**Looking for the biaxial strain in the (100) plane that gives Al3B4PN6 (Imm2) the wanted volume per atom**

Looking for the biaxial strain in the (100) plane that puts the volume per atom of Al3B4PN6 (Imm2) at 8.73 Å³ to within 0.02 Å³, using PBE calculations in VASP. The available settings are limited to 0, +1, +2 and +3 %, and the answer must be sought among these.

First run at 0 %: 8.60 Å³.

The value so far is too low. Since stretching a crystal usually gives it more volume, the next run uses +1 %, which gives 8.73 Å³. Close enough to 8.73 Å³, so we're done.